This memo records a search among 8 crystals of space group P-6 for an effective electron mass of 0.278 mₑ within 0.030 mₑ, calculating one candidate at a time with PBEsol in VASP 6.6.1. Band gap for each candidate, from earlier calculations:

```json
[
  {"candidate": "Zr3Ge3N8", "band gap (eV)": 1.5},
  {"candidate": "La2Br3F3", "band gap (eV)": 3.6},
  {"candidate": "Mg4AsBr4Cl", "band gap (eV)": 1.8},
  {"candidate": "BaSr2Cl6", "band gap (eV)": 4.4},
  {"candidate": "KY3TeSeS3", "band gap (eV)": 1.1},
  {"candidate": "Ca3Li3SbAsP", "band gap (eV)": 1.0},
  {"candidate": "Y3CuTeSeS3", "band gap (eV)": 1.6},
  {"candidate": "Ti3Si3N8", "band gap (eV)": 1.9}
]
```

Earlier results for crystals of space group P-6 show that a larger band gap mostly goes with a larger effective electron mass. This guides the choice among crystals of space group P-6.

KY3TeSeS3 is calculated first. Its effective electron mass is 0.527 mₑ.

Since the value exceeds the target, Ca3Li3SbAsP is chosen next for its smaller band gap of 1.0 eV. Result: 0.294 mₑ.

This crystal satisfies the requirement, so no further candidates are checked. Total: two runs.